**Candidates for a target volume per atom among crystals of four elements**

Objective: identify which of 11 crystals of four elements has a volume per atom of 32.412 Å³, within 0.600 Å³. The volume per atom is calculated with MACE-MPA-0 in MACE 0.3.16, one candidate at a time. For guidance, the already known mean atomic mass of the candidates is tabulated below.

| candidate | structure | mean atomic mass (u) |
|---|---|---|
| Cd4Te2SeS | Pmm2 | 102 |
| Ba4CaSn5O15 | P4/mmm | 57 |
| TaNb2AsP2 | Cm | 84 |
| Cr4AlCuTe8 | F-43m | 94 |
| CaPbB4C4 | I422 | 34 |
| Ti2SnPbO6 | Fm-3m | 52 |
| TaNb3V2C3 | Cm | 66 |
| LaLuAl2O6 | P-3m1 | 46 |
| SiGe4Sn3C2 | Cm | 70 |
| TiAlCuPt | F-43m | 83 |
| Fe4Sb2TeSe | P-6m2 | 84 |

Among crystals of four elements, mean atomic mass and volume per atom mostly rise together in earlier results: a higher mean atomic mass goes with a larger volume per atom. The search uses this.

TiAlCuPt is calculated first. Its volume per atom is 14.559 Å³. Since the value falls short of the target, Cd4Te2SeS is chosen next for its higher mean atomic mass of 102 u. Result: 32.160 Å³. This crystal meets the target of 32.412 Å³ within tolerance. The search ends after two runs.